At what biaxial strain in the (11-20) plane does the mean nearest-neighbour distance of Al2NiCu5 (R-3m) reach 2.47 Å, to within 0.01 Å? In this example we answer that question with WC calculations in SIESTA 5.4.2. You cannot pick any setting you like, though. A run can be carried out at -3, -2, -1 and 0 % only.

The first run, at −3 %, gives 2.40 Å.

With the value currently too low, we can use the fact that stretching a crystal usually moves its atoms apart. This points us to −2 %, which gives 2.43 Å.

Using a linear estimate based on the last two runs, the target should lie at about −0.7 %. We try −1 %, the nearest available setting, which gives 2.45 Å.

A linear estimate from the last two runs points to about 0.0 %. The nearest setting we can use is 0 %, and it gives 2.47 Å.

That falls within the tolerance, and the search is complete.

For reference, here are all of the runs from this example, in the order we made them.

```
strain (%)  mean nearest-neighbour distance (Å)
−3                                         2.40
−2                                         2.43
−1                                         2.45
0                                          2.47
```